### The share of Zr replaced by Hf that brings ZrInC2 (P2/m) to a chosen lattice parameter b

The goal is to find the share of Zr replaced by Hf at which the lattice parameter b of ZrInC2 (P2/m) comes to 3.3749 Å, give or take 0.0020 Å. The tool for this is PET-OMAD-S, run in UPET 0.3.1. Runs were possible at a fixed set of values, namely 0, 33.3, 66.7 and 100 %.

A first run at 100 % returns 3.3520 Å.

The first result, from an end of the range, was too low. All remaining settings lie on one side of it. The next choice is 33.3 %. That run returns 3.3736 Å.

The value falls within the tolerance. With two runs, the search is complete.